Which of the crystals with the rock-salt structure has the wanted lattice parameter a

The goal is to find which of 13 crystals with the rock-salt structure has a lattice parameter a of 5.57 Å, within 0.09 Å. The lattice parameter a is calculated with PBE in Quantum ESPRESSO, one candidate at a time.

The mean atomic mass is already known for every candidate. It is listed in the table below.

| candidate | mean atomic mass (u) |
|---|---|
| CaSi | 34.08 |
| AlP | 28.98 |
| LiF | 12.97 |
| NiO | 37.35 |
| CaTe | 83.84 |
| SrTe | 107.61 |
| NbN | 53.46 |
| ScSb | 83.36 |
| GeSe | 75.80 |
| MgTe | 75.95 |
| AgCl | 71.66 |
| PbSe | 143.09 |
| SnSb | 120.23 |

Earlier results for crystals with the rock-salt structure show a trend. Those with a higher mean atomic mass mostly have a larger lattice parameter a. We use this to guide the choice.

The first candidate is LiF. Its lattice parameter a comes out as 4.06 Å. Since the value is too low, the search moves to a higher mean atomic mass. The next candidate is MgTe, with 75.95 u. It gives 5.98 Å. I drew a straight line through the last two results. It meets the target at a mean atomic mass of roughly 62.50 u. NbN is nearest to this, with 53.46 u, and gives 4.42 Å. A straight line through the last two results puts the target at a mean atomic mass of about 70.04 u. Of the remaining candidates, AgCl comes nearest, with 71.66 u. It gives 5.61 Å. This crystal meets the target. No further candidates need to be checked.